At what biaxial strain in the (0001) plane does the density of Ge (R-3) come to 5.583 g/cm³, give or take 0.006 g/cm³? This search answers the question with MACE-MPA-0 calculations run in MACE 0.3.16. Runs are available at 0, +0.8, +1.6 and +2.4 % and at no other settings.

A first calculation at +2.4 % returns 5.468 g/cm³.

The value obtained so far is too low. Since stretching a crystal usually lowers its density, the next run uses +0.8 %, which gives 5.547 g/cm³.

At 0 %, the available setting closest to the linear estimate of +0.07 % from the last two runs, the result is 5.584 g/cm³.

That is within the tolerance, and the search stops here, after three runs in total.

All runs discussed so far are collected in the following table, in the order they were carried out.

| strain (%) | density (g/cm³) |
|---|---|
| 2.4 | 5.468 |
| 0.8 | 5.547 |
| 0 | 5.584 |